Using SevenNet with SevenNet-0, we calculate the shear modulus of 11 crystals that contain aluminium one at a time until one comes within 4 GPa of 23 GPa.

Each candidate's volume per atom has been calculated before, and the values are gathered here.

| candidate | volume per atom (Å³) |
|---|---|
| LuScAl2Se6 (P2_1/c) | 23.684 |
| Al2SbAs (R3m) | 26.596 |
| BeAl2Ni3 (P-3m1) | 11.081 |
| Al3GaIn6P10 (C2) | 23.954 |
| Al2GaInO6 (R32) | 10.198 |
| Al2GaInO6 (Pm) | 11.113 |
| AlHO2 (Pnma) | 7.516 |
| NaLiAl2O4 (C222_1) | 11.941 |
| Sc2AlGaN4 (P2/m) | 10.410 |
| ScAl2InO6 (R3) | 10.315 |
| Mn3Al6NiCu2 (P2/m) | 12.923 |

Looking at earlier results for crystals that contain aluminium, a larger volume per atom usually comes with a lower shear modulus. The search makes use of this.

First up is Al2GaInO6 (Pm), which gives 41 GPa. Too high, so a larger volume per atom is called for. The next choice is Mn3Al6NiCu2, at 12.923 Å³, and it yields 42 GPa. Contrary to expectation, Mn3Al6NiCu2 takes us further from the target. The volume per atom is evidently not the whole story, and the search continues. With the result above the target, we try LuScAl2Se6, whose volume per atom of 23.684 Å³ is larger. Its result is 22 GPa. That meets the target: LuScAl2Se6 gives 22 GPa, after three runs in total.